### Tuning the transverse speed of sound of GaAgHg2Se4 (I-42m) by share of Se replaced by S

This memo records a search for the share of Se replaced by S at which GaAgHg2Se4 (I-42m) reaches a transverse speed of sound of 1.540 km/s, give or take 0.006 km/s. All runs use PBEsol in VASP. For this check, calculations are possible at 0, 25, 50, 75 and 100 % only, and I cannot add intermediate settings.

My first setting was 25 %, which gives 1.557 km/s.
The value is above the target. With only one point I cannot tell which way to move, so I ran a second calculation at 75 %, which gives 1.643 km/s.
Wrong direction. The next run is at 0 %, on the other side, with 1.527 km/s.
I found no setting that works. 0 % and 25 % are adjacent settings whose results bracket 1.540 km/s, yet both miss it by more than the tolerance. The nearer one is 0 %, at 1.527 km/s. Linear interpolation puts the target at roughly 11 %.